## Screening crystals that contain aluminium for a desired minimum direct gap

Calculations with SCAN in VASP 6.6.1 are made for one candidate after another, to find which of 10 crystals that contain aluminium has a minimum direct gap of 3.0 eV within 0.1 eV.

From earlier calculations, the candidates have the following values of volume per atom.

```
candidate  structure  volume per atom (Å³)
Al3GaB2N6       P3m1                   9.1
ZrAl2PbO6     P4/mmm                  10.1
AlInAs2         P3m1                  25.4
Al2BAsP2       I-4m2                  18.0
AlB3N4         P-4m2                   6.9
AlPSe4           I-4                  26.5
InAlN2        P4/mmm                  10.7
AlGa2As2P       P3m1                  21.9
Al2InSb3       I-4m2                  31.0
Al4Sb3As       I-42m                  27.6
```

Previous calculations on crystals that contain aluminium show a tendency for the minimum direct gap to be smaller when the volume per atom is larger, and this informs the selection.

Starting with AlGa2As2P, the result is 1.3 eV. The value lies below the target. The next candidate has a smaller volume per atom: ZrAl2PbO6, at 10.1 Å³, which gives 3.1 eV. With the target at 3.0 eV, this result is close enough, and the search concludes with this crystal.